Calculations with rSCAN, run in VASP, were set up to find the share of In replaced by Al at which the volume per atom of InO (I4/mmm) reached 18.4 Å³, give or take 0.3 Å³. Only a fixed set of settings was available for the simulations: 0, 25, 50, 75 and 100 %.

At 50 %, the starting point, the result was 15.0 Å³. That was too low, and a single run could not show which way to go, so a second run followed at 75 %. It gave 13.9 Å³. That step went the wrong way, so the next run was at 0 %, on the other side. It gave 18.2 Å³. That was close enough to 18.4 Å³, and the search ended after three runs.